Which of the 12 aluminium-doped crystals reaches a substitution energy of −0.58 eV, within 0.10 eV? The candidates are calculated in turn with LDA, using the unnamed plane-wave code.

For each candidate, the change in volume per atom has already been calculated. These values are collected in the following table.

| candidate | crystal structure | defect | change in volume (%) |
|---|---|---|---|
| MnPt3 | Cu3Au type | Al-doped, cell of 32 atoms | 0.018 |
| FeCoNi2B4 | Pm | Al-doped, cell of 32 atoms | 1.667 |
| SiSn | Cm | Al-doped, cell of 32 atoms | 0.294 |
| Cd2SnO4 | Pbam | Al-doped, cell of 28 atoms | −2.894 |
| Si3SnC4 | P-43m | Al-doped, cell of 64 atoms | −0.866 |
| Mg5CdTe6 | C2 | Al-doped, cell of 36 atoms | −0.338 |
| Si3Ge3N8 | Imm2 | Al-doped, cell of 28 atoms | 0.224 |
| Si7Ge3 | Cm | Al-doped, cell of 30 atoms | 0.875 |
| VZn3 | Cu3Au type | Al-doped, cell of 32 atoms | 0.250 |
| PtSn2 | fluorite | Al-doped, cell of 24 atoms | −1.868 |
| Co2B | I4/mcm | Al-doped, cell of 24 atoms | 4.498 |
| Sc3In2N5 | R-3m | Al-doped, cell of 30 atoms | −2.281 |

Earlier results for aluminium-doped crystals show that those with a larger change in volume per atom mostly have a higher substitution energy. This guides the choice of the next candidate.

The calculation for Al-doped FeCoNi2B4, the first candidate, yields 1.86 eV.

Since the value lies above the target, Al-doped PtSn2 follows, with its smaller change in volume per atom of −1.868 %. It yields −0.59 eV.

The result falls within the tolerance, and the search among the crystals stops here after two runs.